To find which of 11 crystals that contain zirconium reached an effective hole mass of 0.316 mₑ, within 0.070 mₑ, candidates were calculated singly with vdW-DF-cx in SIESTA 5.4.2. Earlier calculations had already given the band gap of each candidate, as listed below.

| candidate | structure | band gap (eV) |
|---|---|---|
| LiZrAlPd | F-43m | 0.79 |
| ZrTiPb2O6 | I4mm | 2.30 |
| ZrGeO4 | P2_1/c | 2.70 |
| ZrTi3N4Cl4 | Cmm2 | 0.80 |
| ZrHfTiSiO8 | Pmm2 | 3.06 |
| ZrHfPb2O6 | I4mm | 2.25 |
| ZrSe2 | P4_2/nmc | 0.49 |
| ZrSiC2 | P6_3mc | 0.81 |
| ZrNCl | R-3m | 1.65 |
| Rb2Zr2Au2PN3 | Fmm2 | 0.74 |
| Li2ZrWO6 | R3 | 3.08 |

Previous calculations on crystals that contain zirconium had shown a tendency for the effective hole mass to be larger when the band gap was larger. That tendency guided which candidate came next. First came ZrNCl, and its effective hole mass turned out to be 0.919 mₑ. That was too high, so the next candidate had a smaller band gap: Rb2Zr2Au2PN3, with 0.74 eV. It gave 0.388 mₑ. A linear estimate from the last two results pointed to a band gap of roughly 0.62 eV. The closest candidate left was ZrSe2 (0.49 eV), which gave 0.275 mₑ. That was close enough to 0.316 mₑ, so this crystal was the one the search had been looking for. It took three runs.